A formation energy of −0.6690 eV/atom, to within 0.1000 eV/atom, is sought among 12 crystals that contain hafnium. Each candidate in turn is calculated with PBEsol in VASP 6.6.1. Earlier calculations provide the mean nearest-neighbour distance of every candidate, as listed in the following table.

\begin{tabular}{lrr}
\hline
candidate & structure & mean nearest-neighbour distance (Å) \\
\hline
Hf4Sn3 & P6/mmm & 2.837 \\
HfRuSe4 & P4/mmm & 2.659 \\
Hf3Ti2NbN6 & C2/m & 2.169 \\
HfTi3O8 & P2 & 1.893 \\
HfPt7Si8 & Pm & 2.439 \\
ZrHfTiN3 & P2\_1/m & 2.189 \\
NaLuHf2O6 & Pmm2 & 2.068 \\
LiHfTiBiO6 & F-43m & 2.107 \\
HfCdCuSnO6 & R3 & 2.065 \\
HfGe2SnO6 & P4/m & 2.121 \\
Zr3Hf2CN4 & R-3m & 2.272 \\
SrHf2PbSe6 & Amm2 & 2.698 \\
\hline
\end{tabular}

For crystals that contain hafnium, previous results indicate that the mean nearest-neighbour distance and the formation energy tend to rise together, a larger mean nearest-neighbour distance mostly accompanying a higher formation energy. The next candidate is chosen with this in mind. First, Hf3Ti2NbN6 is calculated, giving a formation energy of −1.8289 eV/atom. That falls short, so the next candidate is HfPt7Si8, with a larger mean nearest-neighbour distance of 2.439 Å. The calculation gives −0.6886 eV/atom. The crystal sought has therefore been found, after two runs.